**Determination of the strain along [001] under uniaxial stress at which Cu2O (Pn-3m) attains a prescribed transverse strain**

The aim is to find the strain along [001] under uniaxial stress that brings the transverse strain of Cu2O (Pn-3m) to −0.3 %, within 0.1 %. This is done by a sequence of calculations with MACE-MPA-0+D3(BJ) in MACE. The settings open to calculation are restricted to -1.5, -0.75, +0.75 and +1.5 %.

A value of 0.7 % results from the first run, at −1.5 %. Because the current result is too high and a crystal that is stretched in one direction usually shrinks across it, the search proceeds to −0.75 %. The value found there is 0.3 %.

A linear estimate from the last two runs places the target at about +0.38 %. The run is therefore made at +0.75 %, the nearest available setting, and yields −0.3 %. The tolerance is thereby met, and no further runs are needed.